At what thickness of a film with (010) faces does the ionisation energy of ZrTiPb2O6 (Amm2) reach 5.174 eV, to within 0.020 eV? This question is addressed here by calculations with r2SCAN in the unnamed code. Prior to these calculations, all structures were relaxed with PBEsol. The set of settings at which calculations were possible is limited to 4, 8, 12 and 16 Å.

The search begins at 8 Å, where the value obtained is 5.644 eV.

The result exceeds the target, but one run alone does not show which way to move. A second run at 4 Å gives 5.188 eV.

This lies within the tolerance around the target of 5.174 eV, and the search ends after two runs.